Share of Ru replaced by Mo required for a chosen formation energy in RuGe (P2_13)

The aim is to find the share of Ru replaced by Mo at which RuGe (P2_13) has a formation energy of -0.211 eV/atom to within 0.006 eV/atom, using PET-OMAD-S in UPET. Calculations can only be run at the following settings: 0, 25, 50, 75 and 100 %.

Starting at 75 %, we obtain -0.224 eV/atom. The value is below the target. With only one point the direction is unclear, so a second run at 25 % was made, giving -0.272 eV/atom.

A straight line through the last two runs reaches the target at about 89 %. The nearest available setting is 100 %, which gives -0.209 eV/atom. This is close enough to -0.211 eV/atom, and the search ends after three runs.